Which of 12 crystals that contain phosphorus attains a maximum zone-centre phonon frequency without LO shift of 291 cm⁻¹, within a tolerance of 6 cm⁻¹? Candidates are calculated in turn, at the LDA level in SIESTA. From earlier work, the bulk modulus is available for each of the candidates, and is collected in the following table.

\begin{tabular}{lr}
\hline
candidate & bulk modulus (GPa) \\
\hline
GaP (wurtzite) & 87 \\
AlGa3SbP3 (P3m1) & 74 \\
ZrCoP (half-Heusler) & 194 \\
In4Sb3P (P-43m) & 52 \\
AlB2PN2 (Cm) & 90 \\
Mg3P (Cu3Au type) & 55 \\
MgAgP (P-62m) & 97 \\
GaInP2 (P-4m2) & 77 \\
InP (wurtzite) & 70 \\
WPCl (P-6m2) & 76 \\
In3AuP2Te2 (P-4m2) & 63 \\
BaNiAgP2 (I-4m2) & 69 \\
\hline
\end{tabular}

In earlier results for crystals that contain phosphorus, the bulk moduli and maximum zone-centre phonon frequencies without LO shift have mostly risen together, a higher bulk modulus usually meaning a higher maximum zone-centre phonon frequency without LO shift. The selection follows this pattern.

1. The first candidate is AlB2PN2, whose maximum zone-centre phonon frequency without LO shift comes out at 1405 cm⁻¹.
2. As the result exceeds the target, the next candidate should have a lower bulk modulus. In4Sb3P, with 52 GPa, yields 284 cm⁻¹.
3. On a linear estimate from the last two results, the target corresponds to a bulk modulus of roughly 52 GPa. The closest remaining candidate is Mg3P, at 55 GPa, which yields 309 cm⁻¹.

With three runs completed, the search has to be left unresolved. Its guiding rule and the results to date would place the bulk modulus of the wanted crystal between 52 GPa and 55 GPa, a window that none of the candidates not yet tried occupies. The nearest approach was In4Sb3P's 284 cm⁻¹.